Choice of the share of S replaced by O for a given lattice parameter a of BaS (rock salt)

We search for the share of S replaced by O that brings the lattice parameter a of BaS (rock salt) to 6.240 Å ± 0.030 Å. All runs use PBEsol in VASP. The available settings are 0, 25, 50, 75 and 100 %. No other settings can be run.

We start at 50 %. The result is 5.997 Å. Too low. A second run at 75 % is needed to see the trend. It gives 5.771 Å. A linear estimate from the last two runs puts the target near 23 %. We run at 25 %, the closest setting, and get 6.180 Å. The last step went the right way but not far enough. The next run is at 0 %. It gives 6.331 Å. The target of 6.240 Å lies between the results for 0 % and 25 %, which are neighbouring settings. Neither result is within the tolerance. The closest is 25 %, with 6.180 Å. A straight line between the two results reaches the target at about 15 %.